**Finding the pressure at which Al7As2P3N2 (Cm) reaches a given lattice parameter c**

The task is to find the pressure at which Al7As2P3N2 (Cm) has a lattice parameter c of 10.735 Å, within 0.030 Å. For this, calculations are made with GFN1-xTB in tblite. Calculations can be run only at the following settings: 0, 1.5, 3 and 6 GPa.

At 0 GPa, the first run gives 10.982 Å.
The result obtained so far is too high. This can be corrected by using the fact that pressure usually shortens the lattice parameters. On that basis 3 GPa is chosen, giving 10.754 Å.
The required accuracy has been reached, and the search is finished with two runs.